## Protocol: setting the minimum direct gap of LaMnSbO (P4/nmm) through the pressure

We look for the pressure that brings the minimum direct gap of LaMnSbO (P4/nmm) to 0.587 eV within 0.008 eV, calculating with PBE in CP2K. Structural relaxation was not part of these runs. It had been done before, with r2SCAN. Calculations are available only at the following settings: 0, 2, 4 and 6 GPa.

A first calculation at 6 GPa returns 0.539 eV. At the outer end of the range, the first run fell short of the target. This leaves one direction open, and the protocol continues with 2 GPa. The value obtained there is 0.644 eV. The last two runs, joined by a straight line, point to roughly 4.2 GPa. The closest setting that can be used is 4 GPa, and it yields 0.590 eV. The deviation from the target is now within the tolerance. The search therefore ends after three runs.